From 9 crystals that contain palladium, a crystal is to be identified whose elastic constant C12 is 197.6 GPa, within 5.0 GPa. The elastic constant C12 is obtained one candidate at a time from LDA calculations in VASP 6.6.1. The table below lists the formation energy of each candidate, as obtained in earlier calculations.

```
candidate     structure  formation energy (eV/atom)
Ni2PdSn         Heusler                     -0.2789
NiPdSi     half-Heusler                     -0.2182
InAgAuPd          F-43m                     -0.2528
PdSn2          fluorite                     -0.4469
Au2PdPt           P-6m2                      0.0090
AgAuPd2         Heusler                     -0.0327
Mn2AuPd         Heusler                      0.2340
Li2AuPd         Heusler                     -0.5088
FePd          CsCl type                      0.1860
```

Earlier results for crystals that contain palladium show that those with a higher formation energy mostly have a higher elastic constant C12. This guides the choice of candidates.

The first crystal calculated is AgAuPd2, with a result of 188.2 GPa. The result lies below the target. The next choice is therefore Au2PdPt, whose formation energy of 0.0090 eV/atom is higher. Its result is 192.1 GPa. The value is too low. Taking FePd next, whose formation energy is 0.1860 eV/atom and thus higher, gives 241.8 GPa. Since the required formation energy should lie between 0.0090 eV/atom and 0.1860 eV/atom, as the results and the guiding rule indicate, and since no untried candidate has a formation energy in that interval, the search closes without a result. The closest value found was Au2PdPt's, 192.1 GPa.